The question to be answered is which of 9 crystals that contain tungsten has a formation energy of -0.87 eV/atom, within 0.08 eV/atom. The formation energy is calculated for one candidate at a time with vdW-DF-cx in SIESTA. The table below lists the mean nearest-neighbour distance of the candidates, taken from earlier calculations.

| candidate | structure | mean nearest-neighbour distance (Å) |
|---|---|---|
| TaNbWP3 | Cm | 2.49 |
| WMo2Te4Se2 | P3m1 | 2.68 |
| WSnSe4 | P-6m2 | 2.67 |
| HfWO5 | I4mm | 1.87 |
| HfW3N4 | C2/m | 2.19 |
| NbWO5 | I4mm | 1.87 |
| WS2 | Pa-3 | 2.42 |
| PtWS4 | P2/m | 2.41 |
| CrWO6 | Imma | 1.74 |

For crystals that contain tungsten, earlier results indicate that the formation energy is mostly higher where the mean nearest-neighbour distance is larger. This trend is used in choosing the next candidate.

HfWO5 is calculated first. The result is -2.70 eV/atom.

As the result is too low, TaNbWP3 is taken next, its mean nearest-neighbour distance of 2.49 Å being larger. The calculation gives -0.84 eV/atom.

This crystal is therefore the one sought, and the search is ended.